Which of 14 crystals of space group P-3m1 has an effective hole mass of 1.99 mₑ, within 0.10 mₑ? The effective hole mass is calculated for one candidate at a time with PBE in GPAW. Each candidate's band gap is known from earlier calculations. The values are:

```
candidate,band gap (eV)
K3I2Br,3.8
K3BrCl2,4.5
Ba3Zr2SnO9,3.9
RbAg3O2,1.3
Mg3As2,0.9
RbLiCu2Te2,0.7
Ba3SrMn4O12,0.5
Ba2MgBr6,2.7
Sr2MnSnO6,1.6
ScIn2N3,1.1
Ba3Zr2TiO9,2.5
Sc2GaInO6,2.0
Sr3Ti2SnO9,2.5
Ba2MgF6,5.2
```

The choice is guided by earlier results for crystals of space group P-3m1. In these, the crystals with a larger band gap mostly also have a larger effective hole mass.

We start with Ba3Zr2SnO9, which gives 1.19 mₑ. The result is below the target. The next choice is a crystal with a larger band gap: K3BrCl2, at 4.5 eV. It gives 1.41 mₑ. To raise the result, we choose a larger band gap. The candidate Ba2MgF6 (5.2 eV) gives 6.87 mₑ. The search ends here without a match. From the results so far and the rule that guided the search, the wanted crystal should have a band gap between 4.5 eV and 5.2 eV. None of the untried candidates falls in that range. The closest result was that of K3BrCl2, at 1.41 mₑ.